Adjustment of biaxial strain in the (010) plane to reach a set density for Ge6TeSe5 (C2/m)

The question was at which biaxial strain in the (010) plane the density of Ge6TeSe5 (C2/m) would be 6.238 g/cm³, with a tolerance of 0.010 g/cm³. It was answered by runs with PBEsol in Quantum ESPRESSO 7.5. Calculations could be carried out only at -3, -2, -1 and 0 %.

The first run, at 0 %, gave 5.975 g/cm³.

The result up to this point was too low. Because stretching a crystal usually lowers its density, the setting was changed to −1 %. This gave 6.065 g/cm³.

A linear estimate from the last two runs gave about −2.9 %, and the calculation was therefore made at −3 %, the nearest setting, yielding 6.245 g/cm³.

This was within the tolerance, and the search ended.